I looked for the pressure that brings the volume per atom of Be2C (antifluorite) to 6.419 Å³, within 0.030 Å³, using PBEsol in VASP. For reference, the setup only allows runs at 0, 5, 10, 15 and 20 GPa.

I started at 0 GPa and got 6.698 Å³. The value so far is too high. Since pressure lowers the volume per atom, the next setting to try is 10 GPa, which gave 6.403 Å³. Good enough, as it's inside the tolerance, and the search ends there. For exactly 6.419 Å³, interpolation between runs gives a setting of about 9.46 GPa.